Which pressure gives LaN (rock salt) a mean nearest-neighbour distance of 2.65 Å, within 0.01 Å? To find out, we calculate the mean nearest-neighbour distance with MACE-MPA-0 in MACE at several settings. Only the settings 0, 3, 6 and 9 GPa are open to calculation, and no values in between can be tried.

Starting at 6 GPa, we find 2.61 Å. So far the value is too low. Physics gives a clear hint here: pressure usually brings the atoms closer together. Following that hint, we move to 3 GPa and obtain 2.63 Å.

By a straight-line estimate from the two latest runs, we need about 0.0 GPa. The closest setting is 0 GPa, which gives 2.65 Å. We have our answer: 0 GPa, giving 2.65 Å. It took three runs to get there.